There are 10 crystals that contain silicon to choose from, and the goal is an elastic constant C44 of 24 GPa within 4 GPa. Candidates are calculated in turn with GFN1-xTB in tblite 0.8.0. For each candidate, the mean nearest-neighbour distance from earlier calculations is as follows.

| candidate | structure | mean nearest-neighbour distance (Å) |
|---|---|---|
| SiC5 | P-3m1 | 1.60 |
| Si4Ge7Sn | P3m1 | 2.48 |
| Si5Ge3SnC3 | P3m1 | 2.11 |
| ZrSi5N8 | F-43m | 1.89 |
| TiSi3C4 | R3m | 1.92 |
| ZrSi4GeN8 | R3m | 1.89 |
| Si5CN8 | I-4 | 1.67 |
| SiGe | wurtzite | 2.47 |
| Si9SnC2 | P3 | 2.06 |
| TiSi3C4 | P-4m2 | 1.92 |

Earlier results for crystals that contain silicon show that those with a larger mean nearest-neighbour distance mostly have a lower elastic constant C44. That guides the choice of the next candidate.

Starting with ZrSi5N8, the calculated elastic constant C44 is 108 GPa.

The result is above the target, so I moved to a crystal with a larger mean nearest-neighbour distance, namely Si5Ge3SnC3 at 2.11 Å. It gives 27 GPa.

That is within the tolerance, so this crystal is the one being looked for.